### Finding a given density within crystals that contain boron

The aim is to find, among 11 crystals that contain boron, one with a density of 7.9 g/cm³, within 0.3 g/cm³. Candidates are calculated one by one with PET-OMat-S in UPET.

The mean atomic mass is already known for every candidate:

| candidate | mean atomic mass (u) |
|---|---|
| In2BSbP2 (I4mm) | 70.7 |
| Al3B5N8 (Cm) | 15.4 |
| InCuB2C2 (P-3m1) | 37.3 |
| Al2B3N5 (C2) | 15.6 |
| LiAgSi2B2 (P-3m1) | 32.1 |
| Ga2B3SbN6 (P3m1) | 31.5 |
| BaRh2B2 (I4/mmm) | 73.0 |
| Cr2WB3 (Amm2) | 53.4 |
| ReBC (P6_3mc) | 69.7 |
| InBN2 (P3m1) | 38.4 |
| GaBAs2 (R3m) | 57.6 |

Among crystals that contain boron, earlier results link a higher mean atomic mass to a higher density in most cases. The search uses this.

The first run, on Al2B3N5, yields 3.4 g/cm³. Below the target. Next is Cr2WB3, whose mean atomic mass is higher at 53.4 u, giving 9.7 g/cm³. The last two results, joined by a straight line, place the target at a mean atomic mass of about 42.6 u. InBN2, at 38.4 u, is nearest and gives 5.9 g/cm³. After three runs, the search stops without a result. The results and the search rule place the wanted mean atomic mass between 38.4 u and 53.4 u. None of the untried candidates lies in this interval. The nearest value came from Cr2WB3: 9.7 g/cm³.